Goal: a minimum direct gap of 5.9 eV for Li2O (antifluorite), within 0.1 eV, by choosing the biaxial strain in the (001) plane. Method: PBE+D3, run in CP2K. Runs are available only at -3, -2, -1 and 0 %.

The first run, at 0 %, gives 5.5 eV. The search starts at the edge of the range of settings. That first value is already too low. So every remaining candidate lies on one side. Next comes −2 %. The result is 5.7 eV. Right direction, not yet far enough. The run at −3 % yields 5.9 eV. The result is close enough to 5.9 eV. The search is complete after three runs.